## Finding the pressure that gives GeSnO3 (Amm2) a chosen lattice parameter a

The pressure is varied until the lattice parameter a of GeSnO3 (Amm2), calculated with AM05 in SIESTA, lies within 0.003 Å of 3.966 Å. Calculations are available only at 0, 2.5, 5 and 7.5 GPa.

At 0 GPa, the first run gives 3.989 Å.

2.5 GPa comes next and gives 3.965 Å. It was chosen because the value so far is too high and pressure usually shortens the lattice parameters.

The search therefore ends, since the result is within the tolerance.

By interpolation, the value 3.966 Å itself lies at about 2.40 GPa.